## Ta3VO10 (Amm2): setting the volume per atom by biaxial strain in the (001) plane

We look for the biaxial strain in the (001) plane that gives Ta3VO10 (Amm2) a volume per atom of 16.415 Å³, to within 0.030 Å³. Each run is an r2SCAN calculation in the unnamed plane-wave code. For this search, the available settings are -1.6, -0.8, 0, +0.8 and +1.6 %. Values in between cannot be calculated.

The search begins at 0 %, with a result of 16.245 Å³. We know that stretching a crystal usually gives it more volume. The current value is too low. This points to +1.6 % as the next setting. The result is 16.596 Å³.

Draw a straight line through the last two results. It hits the target at about +0.77 %. We run the nearest setting, +0.8 %, and get 16.419 Å³. The result matches 16.415 Å³ within the tolerance. We stop here.